**Locating a prescribed in-plane Young's modulus among single layers**

The task is to identify, among 8 single layers, one with an in-plane Young's modulus of 117.81 N/m within 5.00 N/m. Calculations with revPBE+D3(BJ) in CP2K are carried out for one candidate at a time. Earlier calculations provide the mean nearest-neighbour distance for every candidate, as set out in the following table.

```
candidate,mean nearest-neighbour distance (Å)
BN,1.45
Bi2S3,2.78
Bi2Te3,3.09
BP,1.84
InTe,2.84
BSb,2.15
InSe,2.68
Bi2Se3,2.90
```

Earlier results for single layers show that those with a larger mean nearest-neighbour distance mostly have a lower in-plane Young's modulus, and this guides the choice of candidates. The first candidate is InSe, whose in-plane Young's modulus comes out as 22.64 N/m. The result lies below the target. Accordingly, BP was selected, whose mean nearest-neighbour distance of 1.84 Å is smaller. Its calculation yielded 140.08 N/m. The last two results, taken on a straight line, point to a mean nearest-neighbour distance of approximately 2.00 Å. This is best matched among the remaining crystals by BSb, with 2.15 Å. The result was 90.51 N/m. The search now ends without a result. According to the results so far and the rule that directed the search, a mean nearest-neighbour distance between 1.84 Å and 2.15 Å would be needed. None of the candidates not yet tried has a value in that range. The closest result belongs to BP, with 140.08 N/m.